The target is a lattice parameter c of 41.52 Å for Zn3GaInO6 (R3m), to within 0.06 Å. The setting varied is pressure, and each run uses PBE in Quantum ESPRESSO 7.5. Of all possible settings, only 0, 5, 10 and 15 GPa are covered by calculations.

Starting at 15 GPa yields 40.76 Å. At this point the value is too low. From physics, pressure usually shortens the lattice parameters, so 10 GPa comes next, with a result of 41.12 Å. The last two runs, joined by a straight line, point to roughly 4.4 GPa. 5 GPa is the closest setting available and yields 41.51 Å. 5 GPa is the answer: it gives 41.51 Å, close enough to 41.52 Å, after three runs.